I looked for a change in volume per atom of 2.5 %, within 0.2 %, among 13 antimony-doped crystals. Each candidate was calculated in turn, using PBEsol in VASP.

Here is the distance to the site's neighbours of each candidate from earlier calculations.

| candidate | crystal structure | defect | mean distance to neighbours (Å) |
|---|---|---|---|
| Co3Sn2S2 | R-3m | Sb-doped, cell of 28 atoms | 2.686 |
| Si5Ge6Sn | Pmm2 | Sb-doped, cell of 24 atoms | 2.692 |
| Si7C | R3 | Sb-doped, cell of 32 atoms | 2.193 |
| Al4Ga2As5P | Cm | Sb-doped, cell of 36 atoms | 2.592 |
| TlPbI3 | Cmcm | Sb-doped, cell of 30 atoms | 3.100 |
| Ag3PS4 | Pmn2_1 | Sb-doped, cell of 32 atoms | 2.535 |
| LaCuTeO | P4/nmm | Sb-doped, cell of 32 atoms | 2.566 |
| Au5Sn | R32 | Sb-doped, cell of 24 atoms | 2.952 |
| Hf2Sn2TeS7 | Cm | Sb-doped, cell of 24 atoms | 2.610 |
| Ge2SnTe2Se | P3m1 | Sb-doped, cell of 24 atoms | 2.766 |
| ZnCo2S4 | spinel | Sb-doped, cell of 28 atoms | 2.523 |
| MgO | rock salt | Sb-doped, cell of 32 atoms | 2.315 |
| CdGeO3 | R-3c | Sb-doped, cell of 40 atoms | 2.017 |

Earlier results for antimony-doped crystals show that those with a larger distance to the site's neighbours mostly have a smaller change in volume per atom. I used that to pick the next candidate. The first run was for Sb-doped Ge2SnTe2Se. It gave a change in volume per atom of -1.5 %. The result was below the target. So I went to a smaller distance to the site's neighbours and chose Sb-doped CdGeO3 (2.017 Å). That gave 3.5 %. A linear estimate from the last two results points to a distance to the site's neighbours near 2.167 Å. The closest remaining candidate is Sb-doped Si7C (2.193 Å). The result was 2.1 %. The search came up empty after three runs. For a target of 2.5 %, the results and the search rule say the distance to the site's neighbours should lie between 2.017 Å and 2.193 Å. No untried candidate does. Sb-doped Si7C was the closest, at 2.1 %.